# Matching a target bulk modulus within crystals that contain calcium

Among 14 crystals that contain calcium, we searched for one with a bulk modulus of 188.8 GPa, within 6.0 GPa, calculating the bulk modulus with r2SCAN in the unnamed plane-wave code for one candidate at a time.

The following table lists the candidates together with their formation energy, taken from earlier calculations.

```json
[
  {"candidate": "Ca2Ge", "structure": "antifluorite", "formation energy (eV/atom)": -0.73},
  {"candidate": "CaAl2Ga2", "structure": "P-3m1", "formation energy (eV/atom)": -0.23},
  {"candidate": "SrCaSn2O6", "structure": "P4/mmm", "formation energy (eV/atom)": -2.39},
  {"candidate": "Ca6SiSnN2", "structure": "Fm-3m", "formation energy (eV/atom)": -0.85},
  {"candidate": "Ca2In2O5", "structure": "Pmm2", "formation energy (eV/atom)": -2.30},
  {"candidate": "Ca6SiBiN2", "structure": "Fm-3m", "formation energy (eV/atom)": -0.98},
  {"candidate": "Sr2Ca2Bi2O", "structure": "Imm2", "formation energy (eV/atom)": -1.71},
  {"candidate": "Ca2LiReO6", "structure": "Fm-3m", "formation energy (eV/atom)": -2.47},
  {"candidate": "CaSn3SeS3", "structure": "P4/mmm", "formation energy (eV/atom)": -0.91},
  {"candidate": "BaCaTiRuO6", "structure": "Pmmm", "formation energy (eV/atom)": -2.68},
  {"candidate": "CaNbO3", "structure": "cubic perovskite", "formation energy (eV/atom)": -2.97},
  {"candidate": "Ba2SrCaLi4Bi4", "structure": "C2/m", "formation energy (eV/atom)": -1.01},
  {"candidate": "Ca2CrWO8", "structure": "I-4m2", "formation energy (eV/atom)": -2.68},
  {"candidate": "CaMg2Hg3O6", "structure": "C2/m", "formation energy (eV/atom)": -1.75}
]
```

Among crystals that contain calcium, a higher formation energy had mostly gone with a lower bulk modulus in earlier results, and this was used to select the next candidate. The first candidate was Ca6SiBiN2, with a calculated bulk modulus of 61.0 GPa. As the result was too low, CaNbO3 followed, with a lower formation energy of −2.97 eV/atom. It gave 193.6 GPa. This crystal was accordingly the one sought, and no further candidates were examined after two runs.